At which biaxial strain in the (0001) plane the strain normal to the plane of TiTaC2 (R3m) reaches 1.698 %, within 0.200 %, is determined below by a series of PET-MAD-S 1.6 calculations in UPET. The available runs are restricted to the settings -2, -1, +1 and +2 %.

The search starts at −1 %, where the result is 0.808 %. The last value was too low. Because a crystal that is stretched in a plane usually gets thinner across it, the search continued at −2 %, where the value is 1.630 %. This meets the target: at −2 %, the result is 1.630 %.